## Selection of a crystal by substitution energy from bromine-doped crystals

Among 11 bromine-doped crystals, the search looks for a substitution energy of 0.597 eV, allowing 0.040 eV. Each candidate is calculated separately with MACE-MPA-0+D3(BJ) in MACE.

Each candidate has a distance to the site's neighbours from earlier calculations. These are listed below.

```
candidate   crystal structure                                                                defect  mean distance to neighbours (Å)
ZrTiSe2S2                P3m1                                            Br-doped, cell of 24 atoms                             2.70
Ga4Se3S                  P3m1                                            Br-doped, cell of 32 atoms                             2.60
PtO2                CdI2 type                                            Br-doped, cell of 27 atoms                             2.44
As2S3                  P2_1/c                                            Br-doped, cell of 40 atoms                             2.77
Ga4TeSe3                 P3m1  Br-doped, +2.4% biaxial strain in the (0001) plane, cell of 32 atoms                             2.64
WSnSeS3                  P3m1                                            Br-doped, cell of 24 atoms                             2.74
HfS2                CdI2 type    Br-doped, −3% biaxial strain in the (0001) plane, cell of 27 atoms                             2.75
MnPbI4                   R-3m                                            Br-doped, cell of 24 atoms                             2.78
Ga2In2Se3S               P3m1                                            Br-doped, cell of 32 atoms                             2.64
Sn2SeS3                  Imm2                                            Br-doped, cell of 24 atoms                             2.89
BiSbTe2S                  R3m                                            Br-doped, cell of 35 atoms                             3.13
```

Among bromine-doped crystals, a larger distance to the site's neighbours has mostly gone with a lower substitution energy in earlier results. The search uses this as a guide.

For Br-doped MnPbI4, the first candidate, the substitution energy is -0.329 eV. Below target, so the next candidate is Br-doped PtO2, with a smaller distance to the site's neighbours of 2.44 Å. It gives 1.459 eV. Fitting a straight line to the last two points places the target near a distance to the site's neighbours of 2.60 Å. Br-doped Ga4Se3S, with 2.60 Å, is nearest among those left and yields 0.233 eV. The search ended without a match. From the results so far and the search rule, the wanted crystal should have a distance to the site's neighbours between 2.44 Å and 2.60 Å. No untried candidate lies in that range. Closest result: Br-doped Ga4Se3S, with 0.233 eV.